This search aims to find which of 12 crystals that contain zinc reaches a volume per atom of 11.74 Å³, to within 0.40 Å³. The calculations use PBEsol in VASP, one crystal after another. For every candidate, the mean atomic mass is known in advance and given in the following table.

| candidate | mean atomic mass (u) |
|---|---|
| ZnBePb2As4 (I-42m) | 98.56 |
| Mn2ZnNi (P4/mmm) | 58.49 |
| Mg2ZnN2 (P-3m1) | 28.40 |
| Mg3ZnO4 (Pm) | 25.29 |
| Li2ZnCl4 (spinel) | 31.58 |
| ZnCl2 (Pnnm) | 45.43 |
| ZnPbSeS (P4/mmm) | 95.90 |
| Mg3Zn (P6_3/mmc) | 34.57 |
| ZnCuAg (Imma) | 78.93 |
| MgTi2ZnO6 (C2/c) | 28.14 |
| CaZn2P2 (P-3m1) | 46.56 |
| Y2Zn17 (R-3m) | 67.86 |

Earlier results for crystals that contain zinc offer a useful guide: among them, a higher mean atomic mass mostly goes with a larger volume per atom. That pattern shapes the choice of which candidate to try.

The calculation begins with CaZn2P2 and returns 18.53 Å³.

Since the value is above the target, the search moves to a crystal with a lower mean atomic mass, namely MgTi2ZnO6 (28.14 u), which gives 12.22 Å³.

Drawing a straight line through the two latest results suggests a mean atomic mass of roughly 26.74 u. The nearest remaining candidate is Mg3ZnO4, at 25.29 u, which yields 11.86 Å³.

That falls inside the tolerance, so this is the crystal the search set out to find.